Screening crystals that contain silver for elastic constant C13

Among 8 crystals that contain silver, one with an elastic constant C13 of 18 GPa, to within 2 GPa, is sought. Each candidate is calculated in turn with SevenNet-0 in SevenNet. The table lists the formation energy of each candidate from earlier calculations.

| candidate | formation energy (eV/atom) |
|---|---|
| In4NiAg (I422) | -0.046 |
| AlCuAg (P3m1) | -0.060 |
| Ba2InAgO4 (P4/mmm) | -1.858 |
| Al5CuAg (P-6m2) | -0.046 |
| Na2AgSbO4 (P-6m2) | -1.073 |
| Ga2CuAgSe4 (I-4) | -0.469 |
| Ag2BiSb (P-6m2) | 0.107 |
| TlAgGe2O6 (R-3) | -1.092 |

Earlier results for crystals that contain silver show that those with a higher formation energy mostly have a higher elastic constant C13. This trend guided the choice of candidates.

1. The first candidate is Ag2BiSb, with an elastic constant C13 of 61 GPa.
2. Since the value is above the target, Na2AgSbO4 is chosen for its lower formation energy of -1.073 eV/atom. Its result is 17 GPa.

This is the crystal sought. The search took two runs.